Our target is a lattice parameter a of 6.4896 Å for HgTe (zinc blende), within 0.0100 Å. We vary the pressure and calculate each setting with PBE in GPAW. We restrict the search to 0, 1, 2, 3 and 4 GPa, since these are the only settings at which a run is possible.

Our first setting is 0 GPa. It gives 6.6442 Å. The value so far is too high. Since pressure usually shortens the lattice parameters, we move to 1 GPa, which gives 6.5850 Å. If we draw a straight line through the last two results, it hits the target near 2.6 GPa. At 3 GPa, the nearest setting, we obtain 6.4872 Å. This is within the tolerance, so the search stops here.